A worked example: screening crystals that contain aluminium by maximum zone-centre phonon frequency without LO shift

We have 12 crystals that contain aluminium, and we want to find one with a maximum zone-centre phonon frequency without LO shift of 321.3 cm⁻¹, within 20.0 cm⁻¹. The maximum zone-centre phonon frequency without LO shift is calculated with SevenNet-0+D3(BJ) in SevenNet, one candidate at a time.

For each candidate, the mean atomic mass is already available. The table below lists it.

| candidate | structure | mean atomic mass (u) |
|---|---|---|
| LaAl2SbO6 | R32 | 41.06 |
| LaLuAl2O6 | Pm | 46.38 |
| LaScAl2O6 | R32 | 33.38 |
| Al2CO | P-6m2 | 20.49 |
| Na3AlGeSe | Ima2 | 41.26 |
| LuAlSi2O7 | C2/m | 33.65 |
| ZrAl2PbO6 | R32 | 44.84 |
| Al5Sb4As | Imm2 | 69.69 |
| AlSe | C2/m | 52.98 |
| NbAlPb2O6 | Pmm2 | 63.03 |
| GaAlSb2 | P-4m2 | 85.06 |
| Sc2AlGaO6 | R3 | 28.26 |

Among crystals that contain aluminium, a higher mean atomic mass mostly goes together with a lower maximum zone-centre phonon frequency without LO shift, as earlier results show. This gives us a useful hint for choosing the next candidate.

Our first choice is LaScAl2O6, and the calculation gives 771.4 cm⁻¹. To bring the value down, a crystal with a higher mean atomic mass is needed. Al5Sb4As, with a mean atomic mass of 69.69 u, gives 313.6 cm⁻¹. This matches the target of 321.3 cm⁻¹, so this crystal is the one we were looking for. The search took two runs.